# Finding a target elastic constant C13 among crystals of space group I-42m that contain selenium

We look for an elastic constant C13 of 44.77 GPa, within 0.90 GPa, among 12 crystals of space group I-42m that contain selenium. Each candidate is calculated in turn with PBEsol in the unnamed code. The table below collects the mean nearest-neighbour distance for every candidate, as found in earlier calculations.

| candidate | mean nearest-neighbour distance (Å) |
|---|---|
| Al4GeSb2Se | 2.5233 |
| Cu2AgAsSe4 | 2.4043 |
| Ga4GeSb2Se | 2.5130 |
| Ag2HgSnSe4 | 2.5941 |
| Mg2AlAgSe4 | 2.4677 |
| Cu2AgSbSe4 | 2.4325 |
| Cu2AgPSe4 | 2.3428 |
| Mg2ZnCdSe4 | 2.5013 |
| TlCd2AgSe4 | 2.6189 |
| AlAgHg2Se4 | 2.4966 |
| In4GeSb2Se | 2.6886 |
| BaNa2SiSe4 | 2.5455 |

For crystals of space group I-42m that contain selenium, earlier results suggest that mean nearest-neighbour distance and elastic constant C13 move in opposite directions: a larger mean nearest-neighbour distance usually means a lower elastic constant C13. This is how the candidates are chosen. The first candidate is Ag2HgSnSe4, with an elastic constant C13 of 48.67 GPa. Too high, so a larger mean nearest-neighbour distance is wanted next. TlCd2AgSe4, with 2.6189 Å, gives 45.25 GPa. So this crystal meets the target 44.77 GPa, and no further candidates need to be checked.